The task is to pick out, from 9 crystals of space group R3m, one that has a maximum zone-centre phonon frequency without LO shift of 423.09 cm⁻¹ within 20.00 cm⁻¹. We calculate the maximum zone-centre phonon frequency without LO shift for a single candidate at a time with PET-OMAD-S, run in UPET. For each candidate we also know the mean nearest-neighbour distance from previous calculations. These values are collected in the following table.

```
candidate	mean nearest-neighbour distance (Å)
GaIn4SbAs4	2.60
ZrSi4GeN8	1.87
GaIn4As5	2.58
ZnHgTeS	2.45
AlBP2	2.07
Cd5Te2Se2S	2.65
Al3GaAs3P	2.42
Al2GaInP4	2.38
Al2Ga5Sb3As4	2.50
```

For crystals of space group R3m, earlier results suggest that a larger mean nearest-neighbour distance usually goes together with a lower maximum zone-centre phonon frequency without LO shift. This gives us a useful hint about which candidate to try next. The first candidate is AlBP2, and the calculation gives a maximum zone-centre phonon frequency without LO shift of 697.23 cm⁻¹. The result is too high. Following our rule, we turn to Al2GaInP4, which has a larger mean nearest-neighbour distance of 2.38 Å, and obtain 449.59 cm⁻¹. From a linear estimate based on the last two results, the target lies at a mean nearest-neighbour distance of about 2.41 Å. Among those left, Al3GaAs3P is nearest (2.42 Å) and gives 428.06 cm⁻¹. This crystal therefore meets the target of 423.09 cm⁻¹ within the tolerance, and the search stops after three runs.